Target: effective hole mass of 0.70 mₑ, tolerance 0.07 mₑ, among 12 crystals of four elements. Effective hole mass is computed per candidate, using PBE in CP2K 2026.2. Before this step, each structure was relaxed with PBEsol. For each candidate, band gap is already known from earlier calculations:

```
candidate   structure  band gap (eV)
ScGa4In3N8         P1            1.1
MgAl4CdO8       F-43m            3.6
La2ZnSiO6      P4/mmm            0.6
ZnCdBi4Se8         C2            0.3
YScTi2O7           C2            3.8
NbAlPb2O6        Amm2            1.2
SrCaW2O8          I-4            4.2
AlGaInP3         Imm2            1.5
NbInPb2O6      P4/mmm            0.9
TaPb2BiO6        Pmm2            1.3
Li2TaSbO6         R-3            3.0
CaLi2Ta2O7     I4/mmm            2.2
```

Earlier results for crystals of four elements show that a larger band gap mostly comes with a larger effective hole mass. This guides the choice of candidate.

CaLi2Ta2O7 is run first and gives 1.60 mₑ.

The result is above target, so La2ZnSiO6, with a smaller band gap of 0.6 eV, is next. It gives 0.69 mₑ.

That matches the target of 0.70 mₑ, so this crystal is the answer. Search closed after two runs.